## Locating the share of S replaced by Te at which WMo3Se3S5 (Pm) reaches the wanted volume per atom

At which share of S replaced by Te does the volume per atom of WMo3Se3S5 (Pm) come to 19.51 Å³, within 0.20 Å³? We answer this with rev-vdW-DF2 runs in VASP 6.6.1. We can run the calculations only at 0, 20, 60, 80 and 100 %.

Starting point 100 %. Result: 23.78 Å³. The first run sits at an end of the available settings and comes out too high. That leaves settings on one side only. Next is 60 %, which gives 21.67 Å³. Drawing a straight line through the last two points puts the target near 19 %. At 20 %, the nearest option, we obtain 19.87 Å³. The value moves toward the target but does not reach it, so we go further to 0 %: 18.95 Å³. The target of 19.51 Å³ lies between the results for 0 % and 20 %, which are neighbouring settings, but neither result falls within the tolerance. The closest is 20 %, with 19.87 Å³. A straight line between the two results reaches the target at about 12 %. The search ends without a match.